### Which of the crystals of four elements has the band gap we want?

We search 9 crystals of four elements for one with a band gap of 1.274 eV, allowing 0.200 eV either way. Each candidate is calculated on its own, with optB88-vdW in CP2K 2026.2. Keep in mind that the structures were first relaxed with HSE06, and only then were the values calculated with another method. Here is the mean atomic mass of each candidate, which is already known:

| candidate | structure | mean atomic mass (u) |
|---|---|---|
| YSc3InN5 | Imm2 | 41 |
| Li6Si2SnF18 | P3 | 21 |
| Cd4HgTe4Se | Imm2 | 124 |
| Sr2ZnAsP | Cmc2_1 | 69 |
| LaSc3InN5 | Imm2 | 46 |
| Li6SiSn2F18 | P3 | 24 |
| ZnGaAsS | R3m | 61 |
| ZnCd2Hg2S5 | Cm | 85 |
| ZrHf2TiO8 | C2/m | 52 |

Earlier results for crystals of four elements show that those with a higher mean atomic mass mostly have a smaller band gap. We use this to guide our choice.

1. The first candidate is LaSc3InN5, which gives 0.189 eV.
2. Since the result is too low, the next candidate should have a lower mean atomic mass. We take Li6SiSn2F18 (24 u) and get 5.862 eV.
3. A straight line through the last two results puts the target at a mean atomic mass of about 42 u. Of the crystals left, YSc3InN5 comes nearest, with 41 u, and it gives 0.609 eV.

This search ends without finding the crystal we wanted. According to the results so far and the rule we used to choose candidates, its mean atomic mass should lie between 24 u and 41 u. None of the untried candidates has a mean atomic mass in that range. Over all three runs, the closest result was the one for YSc3InN5, at 0.609 eV.